Among 8 crystals of two elements, we look for a minimum direct gap of 1.59 eV, within 0.10 eV. One candidate at a time, MVS calculations in VASP give the minimum direct gap. A relaxation with HSE06+D3 provides the crystal structures for these calculations.

The known mean atomic mass of every candidate appears in the following table.

<table>
<tr><th>candidate</th><th>mean atomic mass (u)</th></tr>
<tr><td>SnS2 (P2_1/c)</td><td>61</td></tr>
<tr><td>GeS2 (P2_1/c)</td><td>46</td></tr>
<tr><td>MoSe2 (P6_3/mmc)</td><td>85</td></tr>
<tr><td>CO2 (rutile)</td><td>15</td></tr>
<tr><td>WS2 (P6_3/mmc)</td><td>83</td></tr>
<tr><td>SiS2 (P2_1/c)</td><td>31</td></tr>
<tr><td>NbS3 (P-1)</td><td>47</td></tr>
<tr><td>GaSe (P-6m2)</td><td>74</td></tr>
</table>

Earlier results for crystals of two elements suggest a rule of thumb. If the mean atomic mass is higher, the minimum direct gap is mostly smaller, and this steers the search.

For WS2, the first candidate, we get 2.03 eV. The result is too high. Next comes MoSe2, whose mean atomic mass is higher at 85 u, and it yields 1.62 eV. This is the crystal we look for, and no further candidates are needed.